Calculations with PBE in Quantum ESPRESSO 7.5 are used to identify which of 11 crystals that contain sulfur has a density of 2.89 g/cm³, to within 0.10 g/cm³. They are done one candidate at a time. Each candidate's mean atomic mass is available beforehand and is shown in the table.

| candidate | structure | mean atomic mass (u) |
|---|---|---|
| Li4S3O | P3m1 | 17.49 |
| Cs2Zn3SN2 | P6/mmm | 65.25 |
| AgReS4 | Fd-3m | 70.39 |
| Zn5TeS4 | I-4m2 | 58.27 |
| SrIn2S4 | Cccm | 63.64 |
| Ca6Ge2SO | Fm-3m | 43.38 |
| CsLiSO4 | P6_3 | 33.70 |
| CdS | rock salt | 72.23 |
| TaV2MoS6 | R3 | 57.11 |
| LiTi2S4 | spinel | 32.99 |
| CuBiS2 | P4/mmm | 84.16 |

In earlier results for crystals that contain sulfur, the mean atomic mass and the density mostly rise together: a higher mean atomic mass goes with a higher density. This is used to select the next candidate.

The search opens with CsLiSO4. Its density is 3.29 g/cm³.

This is too high, so a crystal with a lower mean atomic mass is chosen next: LiTi2S4, with a mean atomic mass of 32.99 u. It gives 2.92 g/cm³.

Since this is within the tolerance, this crystal is the one that was looked for.